This example shows how to search 12 crystals of three elements for a minimum direct gap of 2.66 eV, to within 0.20 eV, by calculating the minimum direct gap of one candidate at a time with PBEsol in VASP. Before we begin, it helps to look at the mean nearest-neighbour distance of each candidate, known from earlier calculations.

| candidate | structure | mean nearest-neighbour distance (Å) |
|---|---|---|
| InBO3 | R-3c | 1.540 |
| Na2NiO2 | P2_1/m | 2.046 |
| GaIn5P6 | P31m | 2.465 |
| Al2Ga3N5 | Imm2 | 1.908 |
| NaCdCl3 | cubic perovskite | 2.780 |
| ZrSi3O8 | C2/m | 1.809 |
| YbMg2Sb2 | P-3m1 | 2.910 |
| Zn3TeSe2 | I-4m2 | 2.485 |
| Rb2SnF6 | Fm-3m | 2.232 |
| LiGaF4 | P-43m | 1.801 |
| Mg3CdO4 | Amm2 | 1.990 |
| NaZnP | P4/nmm | 2.637 |

Among crystals of three elements, a larger mean nearest-neighbour distance has mostly gone with a smaller minimum direct gap in earlier results, and this helps us decide what to try next. First, Zn3TeSe2: the calculation gives 0.99 eV. We are below the target, so we go to Mg3CdO4, whose mean nearest-neighbour distance is smaller at 1.990 Å. This gives 1.71 eV. Since the value is too low, we look for a smaller mean nearest-neighbour distance. LiGaF4 has 1.801 Å, and its result is 5.57 eV. A linear estimate from the last two results suggests a mean nearest-neighbour distance of about 1.943 Å. Among those left, Al2Ga3N5 is nearest at 1.908 Å. Its result is 2.55 eV. That falls within the tolerance, so the search among the crystals is complete.